Target: a density of states near the Fermi level of 1.173 states/eV per atom for CoPt (P4/mmm), within 0.006 states/eV per atom. Setting to vary: share of Pt replaced by Ir. Each value is calculated with PBEsol in FLEUR MaX-R8.1. The setting is limited to a fixed set. It can take 0, 6.25, 12.5 and 25 %, and nothing in between.

The first run is at 6.25 %. It gives 1.202 states/eV per atom. Too high. With one point the direction is unclear. A second run at 25 % gives 1.289 states/eV per atom.

Draw a straight line through the last two points. It hits the target near 0.0 %. The next run is at 0 % and gives 1.169 states/eV per atom. Close enough. The search stops after three runs.

Table of runs, in the order made:

| share replaced (%) | DOS within 0.4 eV of the Fermi level (states/eV per atom) |
|---|---|
| 6.25 | 1.202 |
| 25 | 1.289 |
| 0 | 1.169 |